For NiSi2 (fluorite), the question is what share of Ni replaced by Pd gives a lattice parameter a of 5.47 Å, within 0.02 Å. Runs at different settings were calculated in the unnamed code with HSE06. Only a fixed set of settings is available for the runs, namely 0, 25, 75 and 100 %.

Starting at 0 %, the calculated value is 5.38 Å. Since the first result was too low and it came from the setting at the very end of the range, the search had to move in the only direction left. This led to 75 %, which gave 5.67 Å. The last two results suggest, using a straight line, that the target lies at about 23 %. The run at 25 %, the nearest available setting, gives 5.48 Å. The result is within the tolerance, so the search is complete after three runs.